I want the lattice parameter a of AlP (wurtzite) to come to 3.87 Å, within 0.01 Å, and I search for the share of P replaced by Te that achieves this with PET-MAD-S 1.6 calculations in UPET 0.3.1. I can only run the calculations at 0, 4.17, 6.25 and 12.5 %, so the answer must be picked from these settings.

At 12.5 %, the first result is 3.93 Å. Because the first setting was already the last one available in its direction, a value that is too high leaves me with one side to search. I pick 4.17 % and obtain 3.89 Å. Drawing a straight line through the last two results, I expect the target near 0.0 %. I run the closest available setting, 0 %, and get 3.87 Å. This meets the target of 3.87 Å within the tolerance, and the search stops.